At which strain along [0001] under uniaxial stress does the band gap of CaZn2P2 (P-3m1) come to 0.657 eV, within 0.010 eV? We answer this with PBEsol+D3(BJ) calculations in GPAW 26.7.0. At present, runs can be done only at -3, -2, -1 and 0 %.

The first result, at 0 %, is 0.688 eV. Result of the first run: too high, at the end of the range of settings. The search therefore continues on the one remaining side, with -1 %, which gives 0.662 eV. This is within tolerance of the target, so the search ends.